To find a crystal among 10 crystals that contain calcium with an elastic constant C13 of 55 GPa (within 2 GPa), candidates were calculated one after another at the PBEsol level using VASP.

Earlier calculations provide the formation energy for every candidate, as summarized below.

```
candidate           formation energy (eV/atom)
CaMgSi (P4/nmm)                        -0.4339
CaPb2Sb2 (P-3m1)                       -0.2781
BaCaO2 (P-6m2)                         -2.6532
SrCaNb2O6 (P4/mmm)                     -2.9194
CaHfS3 (P3m1)                          -1.6210
SrCaPBr (P4/mmm)                       -1.4938
Ca2ZrSnO6 (P4/mmm)                     -2.7310
CaPb2SbP (P3m1)                        -0.4019
BaCa2AsP (P4mm)                        -1.0017
SrCa2F6 (I4/mmm)                       -3.9531
```

For crystals that contain calcium, earlier results indicate that the elastic constant C13 is mostly lower where the formation energy is higher. We use this to guide the choice.

We began with SrCaNb2O6, whose elastic constant C13 comes out as 91 GPa.

With the result above the target, we turned to BaCa2AsP, whose formation energy of -1.0017 eV/atom is higher, and found 23 GPa.

On a linear estimate, the target should be met at a formation energy near -1.9041 eV/atom. CaHfS3, with a formation energy of -1.6210 eV/atom, is the nearest of the remaining crystals and gives 56 GPa.

With this result, the search has found the crystal it was looking for, after three runs.